We wish to know the pressure at which the density of NaLiICl (R3m) comes to 3.21 g/cm³, give or take 0.01 g/cm³. Calculations with PBE, carried out in VASP, will settle the question. It should be borne in mind that the computations are limited to 0, 0.5, 1 and 2 GPa.

We begin at 1 GPa and obtain 3.27 g/cm³. As the current value is too high and pressure raises the density, the search moves to 0.5 GPa. This gives 3.21 g/cm³. We are within the tolerance, so the search is complete.